The question is at what biaxial strain in the (111) plane the minimum direct gap of AlAs (zinc blende) reaches 2.661 eV, to within 0.030 eV. It is answered by calculations with HSE06 in PySCF 2.15.1. These runs used structures relaxed previously with r2SCAN. Worth bearing in mind that runs are limited to -2, -1, 0, +1 and +2 %.

A first calculation at 0 % comes out at 2.892 eV. Too high so far. A second run at +1 % is needed to see which way to move. Result: 2.667 eV. That is near enough to 2.661 eV. Search finished after two runs.